Calculations with PBE+D3(BJ), done in SIESTA, are used to find the thickness of a film with (110) faces at which the band gap of InAs (zinc blende) comes to 0.57 eV, within a tolerance of 0.06 eV. All geometries had been relaxed with PBE prior to the calculations reported here. For reference, the available settings are 4.4, 8.8, 13.1 and 17.5 Å, and no others.

Starting at 4.4 Å, the calculation gives 1.65 eV. A value above the target at the outermost setting leaves settings on one side only. The next, 8.8 Å, yields 0.90 eV. The last step went the right way but not far enough, so the next run is at 13.1 Å, further on. It gives 0.59 eV. The value is now close enough to 0.57 eV, and the search ends after three runs.